**A search over thickness of a film with (001) faces for a target mean nearest-neighbour distance in TiO2 (Pbcn)**

At which thickness of a film with (001) faces does TiO2 (Pbcn) reach a mean nearest-neighbour distance of 1.8980 Å, within 0.0008 Å? We determine this by Buckingham calculations with LAMMPS 22 Jul 2025. Each run must use one of the settings 4.9, 7.3, 9.8 and 12.2 Å. Other settings are not available.

The starting point is 9.8 Å, with a result of 1.8931 Å.

This is too low, and one point alone does not tell us which way to move. The second run, at 7.3 Å, gives 1.8868 Å.

The last step took us further from the target. Going to the other side, at 12.2 Å, gives 1.8975 Å.

That is close enough to the target, and no further run is needed.